## Which thickness of a film with (100) faces gives Hf4CN (Cmmm) the mean nearest-neighbour distance I wanted

The question is at which thickness of a film with (100) faces the mean nearest-neighbour distance of Hf4CN (Cmmm) reaches 2.2127 Å, within 0.0005 Å. I answered it with PBEsol calculations in VASP 6.6.1. The only settings I can do runs at are 3.8, 7.5, 11.3 and 15 Å.

My first run was at 3.8 Å, which gives 2.1847 Å.

A run at one limit of the range gave a value that is too low. The search can only move inward from there. Next comes 11.3 Å, with a result of 2.2139 Å.

Because 3.8 Å and 11.3 Å enclose the target, I went to 7.5 Å, which lies between them. The result is 2.2127 Å.

That is within the tolerance, so I stopped there.